## Search over thickness of a film with (11-20) faces for a target band gap of CuAgI2 (P3m1)

Target: a band gap of 1.4 eV (tolerance 0.1 eV) for CuAgI2 (P3m1), to be reached by adjusting the thickness of a film with (11-20) faces. Method PBEsol, code unnamed. Only the settings 4.3, 6.5, 8.6 and 10.8 Å are available for runs.

The first run, at 4.3 Å, gives 2.1 eV.

The value from the first run, taken at a range limit, exceeds the target. The search continues on the one open side with 8.6 Å, which gives 1.6 eV.

The change was in the right direction but too small. A run further on, at 10.8 Å, yields 1.4 eV.

This matches the target within tolerance. Three runs in total.

The following table gives all runs in the order in which they were carried out.

| thickness (Å) | band gap (eV) |
|---|---|
| 4.3 | 2.1 |
| 8.6 | 1.6 |
| 10.8 | 1.4 |